Which pressure brings the band gap of CaSbCN (R3m) to 0.266 eV, within 0.009 eV, can be answered with r2SCAN calculations in VASP 6.6.1, and that is what was done here. Before these calculations, all structures had been relaxed with PBEsol. Only 0, 0.5, 1 and 1.5 GPa are available as settings for the runs.

A first calculation at 0 GPa comes out at 0.457 eV. The first run used the setting at the very end of the range, and its result was too high, so the search continued with the settings on the only side left, beginning with 1 GPa. It gave 0.320 eV. Drawing a straight line through the two most recent points puts the target near 1.39 GPa, so the next run is at 1.5 GPa, the closest setting available, and it yields 0.270 eV. That meets the target within the tolerance, so we can stop here.